Strain along [110] under uniaxial stress needed for the target band gap of N (Pa-3)

At which strain along [110] under uniaxial stress does the band gap of N (Pa-3) come to 6.980 eV, within 0.003 eV? We answer this with LDA calculations in GPAW 26.7.0. Relaxation of the structures was done earlier, with rev-vdW-DF2. The available settings are limited to -3.6, -2.4, -1.2 and 0 %.

At 0 %, the first run gives 7.103 eV. Since the first run, at an extreme setting, came out too high, settings on only one side are left. Next: −2.4 %, giving 6.985 eV. Still short of the target after a step in the right direction. The next run, at −3.6 %, gives 6.972 eV. The target of 6.980 eV lies between the results for −3.6 % and −2.4 %, which are neighbouring settings, but neither result is within tolerance. The closest is −2.4 %, with 6.985 eV. A straight line between the two results reaches the target at about −2.9 %.